We are looking for a formation energy of -0.406 eV/atom, within 0.100 eV/atom, among 12 crystals that contain aluminium. The formation energy is calculated for one crystal at a time, with SevenNet-l3i5 in SevenNet. For each candidate, the volume per atom is known from earlier calculations and is shown in the table.

```
candidate	structure	volume per atom (Å³)
NaAlSi	P4/nmm	20.811
AlB3N4	P3m1	7.075
Al5SbAs3P	R3m	24.206
Mg5Zn2Al	Amm2	19.524
YAlO3	P6_3/mmc	12.090
Al2SbAs	P-6m2	21.468
Al2GaInO6	R3	10.101
NbAlO4	P-4m2	10.208
LiAl2Hg2	P4/nmm	21.656
Al4C3	R-3m	11.656
Al5NiPt4	P3m1	16.890
AlGa2As3	P3m1	23.777
```

This trend holds for crystals that contain aluminium in earlier results: a larger volume per atom mostly comes with a higher formation energy. It helps us decide which candidate to try. The first candidate is YAlO3. Its formation energy comes out as -3.229 eV/atom. This is too low, so a crystal with a larger volume per atom is chosen next: AlGa2As3, with a volume per atom of 23.777 Å³. It gives -0.401 eV/atom. This crystal fits the target, and the search is done.